**Target density among crystals that contain zinc**

Task: find which of 10 crystals that contain zinc has a density of 4.6 g/cm³, within 0.1 g/cm³. The density is calculated for one candidate at a time with PBE in VASP.

The following table gives the mean atomic mass of every candidate, known in advance.

\begin{tabular}{lr}
\hline
candidate & mean atomic mass (u) \\
\hline
ZnC3 (P6\_3/mmc) & 25.4 \\
ZnPb6F (Fm-3m) & 165.9 \\
ZnSiP2 (C2/c) & 38.9 \\
Zn2Ga (cubic Laves) & 66.8 \\
ZnRhSe3 (cubic perovskite) & 81.0 \\
Mg2Zn3O (R-3m) & 43.5 \\
Zn2SnN2 (I4/mcm) & 55.5 \\
ZnBr (R-3m) & 72.6 \\
MgZn5O6 (P4/mmm) & 37.3 \\
ZnCd2Te3 (I-4m2) & 112.2 \\
\hline
\end{tabular}

In earlier results on crystals that contain zinc, mean atomic masses and densities mostly rise together, a higher mean atomic mass going with a higher density. The search relies on this.

The search starts with ZnC3, whose density comes out as 3.4 g/cm³. This is too low, so the next candidate has a higher mean atomic mass: Zn2Ga, with 66.8 u. It gives 6.5 g/cm³. The linear estimate from the last two results is a mean atomic mass of about 41.4 u. The closest candidate left is Mg2Zn3O, at 43.5 u, which gives 4.2 g/cm³. Linear estimate: mean atomic mass of about 47.6 u. Nearest remaining candidate: Zn2SnN2 (55.5 u), giving 5.9 g/cm³. After four runs, the search stops with no crystal found. The results and the guiding rule place the required mean atomic mass between 43.5 u and 55.5 u. None of the remaining candidates lies there, and the nearest value obtained is 4.2 g/cm³, for Mg2Zn3O.